The aim is to find, among 10 sheets that contain selenium, a crystal whose ionisation energy is 5.35 eV within 0.02 eV. We calculate one candidate after another, using WC in SIESTA. All structures used here had first been relaxed with PBEsol. For each candidate, the band gap is available from previous calculations and is listed below.

| candidate | band gap (eV) |
|---|---|
| WSe2 | 1.8 |
| Bi2Sb2Te2SeS3 | 1.1 |
| Ge5SnSe8S4 | 0.2 |
| GeSn2Se4S2 | 0.6 |
| WMoSe4 | 1.6 |
| BiSbTeSe2 | 0.9 |
| W3MoSe8 | 1.7 |
| Ge3Sn3Se8S4 | 0.4 |
| BiSbTeSeS | 1.0 |
| WMo3Se8 | 1.6 |

Earlier results for sheets that contain selenium show that those with a larger band gap mostly have a lower ionisation energy, and we use this to guide the choice.

GeSn2Se4S2 goes first, with an ionisation energy of 5.94 eV. To bring the result down, we choose WSe2, whose band gap is larger at 1.8 eV. The calculation gives 5.30 eV. A straight line through the last two results puts the target at a band gap of about 1.7 eV. Of the candidates left, W3MoSe8 comes nearest (1.7 eV), and it gives 5.34 eV. This is the crystal we were looking for, and the search ends here.